The aim is to identify, from 9 crystals that contain hafnium, a crystal whose band gap equals 1.53 eV with a tolerance of 0.20 eV. Candidates are calculated one after another with HSE06 in VASP. The calculations employ structures relaxed in advance with PBE+D3(BJ). For each candidate, the mean atomic mass is available in advance and is shown below.

```json
[
  {"candidate": "Hf2TeSeS2 (P3m1)", "mean atomic mass (u)": 104.6},
  {"candidate": "HfSnI8 (P2)", "mean atomic mass (u)": 131.2},
  {"candidate": "ZrHf2Se2S4 (P3m1)", "mean atomic mass (u)": 81.6},
  {"candidate": "HfCdCl6 (R3)", "mean atomic mass (u)": 63.0},
  {"candidate": "HfBrN (R-3m)", "mean atomic mass (u)": 90.8},
  {"candidate": "ZrHf3Se2S6 (Pm)", "mean atomic mass (u)": 81.4},
  {"candidate": "ZrHf2TiCl16 (P1)", "mean atomic mass (u)": 53.2},
  {"candidate": "HfWS4 (P-6m2)", "mean atomic mass (u)": 81.8},
  {"candidate": "HfTiPtSe6 (P3m1)", "mean atomic mass (u)": 99.5}
]
```

Earlier results for crystals that contain hafnium indicate that those with a higher mean atomic mass mostly have a smaller band gap, and this trend guides the choice of candidates. For the first candidate, ZrHf2Se2S4, the calculated band gap is 1.11 eV. As this falls short of the target, a crystal with a lower mean atomic mass is chosen next: ZrHf3Se2S6, with 81.4 u, which gives 1.31 eV. Since the result lies below the target, the next candidate should have a lower mean atomic mass. The choice is HfCdCl6 (63.0 u), giving 5.04 eV. The search concludes without identifying a suitable crystal. The data gathered so far, together with the search criterion, place the required mean atomic mass in the range 63.0 u to 81.4 u, yet no candidate still awaiting calculation lies in this range. The nearest value, 1.31 eV, belongs to ZrHf3Se2S6.